Question: which share of Mg replaced by Hf gives MgB2 (P6/mmm) a density of states near the Fermi level of 0.231 states/eV per atom, within 0.001 states/eV per atom? It is answered by runs with PBE in Quantum ESPRESSO 7.5. Only the following settings are available: 0, 33.3, 66.7 and 100 %.

Run one is made at 0 % and gives 0.234 states/eV per atom.

At the outermost setting the value was already too high. The remaining settings therefore all lie on one side, and 33.3 % comes next, giving 0.231 states/eV per atom.

Since this lies within the tolerance of the target value, no further runs are needed.